**Searching crystals that contain gallium for a target minimum direct gap**

Search over 13 crystals that contain gallium for a minimum direct gap of 0.39 eV, within 0.09 eV. One PBEsol calculation per candidate, run in VASP. The calculations used structures previously relaxed with PBE.

Known mean atomic mass of each candidate:

```
candidate    structure  mean atomic mass (u)
Al4GaAs4P          R3m                 50.83
Sr6GaN5       P6_3/mcm                 55.46
LiGaAsCl    I2_12_12_1                 46.76
GaInO3             R3c                 46.51
Ga2Tl2SeS3          Pm                 90.42
AlGa4In3P8          Pm                 56.13
AlGa5As6          P3m1                 68.76
ScAlGa4N6           Cm                 36.24
GaInP2            P3m1                 61.62
LuGaIn2O6           R3                 57.03
LuGa3O6             R3                 48.01
AlGaInAs3         Imm2                 72.72
AlGaIn2O6           R3                 42.23
```

Earlier results for crystals that contain gallium show that those with a higher mean atomic mass mostly have a smaller minimum direct gap. This guides the choice of the next candidate. First candidate: AlGaIn2O6, minimum direct gap 1.94 eV. Too high, so a crystal with a higher mean atomic mass is next: AlGa5As6 (mean atomic mass 68.76 u). It gives 0.21 eV. From the last two results on a straight line, the target lies at about 66.00 u in mean atomic mass. The run on GaInP2 (61.62 u) gives 0.42 eV. GaInP2 meets the target with 0.42 eV.